**Finding a crystal with a target longitudinal speed of sound among crystals of space group R3m**

We have 10 crystals of space group R3m and want one with a longitudinal speed of sound of 3.687 km/s, give or take 0.200 km/s. Each candidate gets its own PET-OMat-S calculation in UPET 0.3.1. Below, each candidate appears with its known mean atomic mass.

```
candidate    mean atomic mass (u)
Al3B2P5                      25.7
ZnCdSe2                      83.9
Zn5Hg2Te6S                  109.0
Sc3HfCu8                     68.5
Si3Ge                        39.2
NiAgAsBr                     80.3
Mg5Se4S                      46.9
VGaGeC                       51.3
Mg5Hg3Se4S4                  73.0
Si13Ge                       31.3
```

The search draws on a trend in earlier results for crystals of space group R3m. Those with a higher mean atomic mass mostly show a lower longitudinal speed of sound. The search starts with NiAgAsBr. Its longitudinal speed of sound is 3.314 km/s. To raise the value, we try Mg5Hg3Se4S4, with a mean atomic mass of 73.0 u, which is lower. It returns 3.859 km/s. The result for Mg5Hg3Se4S4, 3.859 km/s, meets the target, and the search ends after two runs.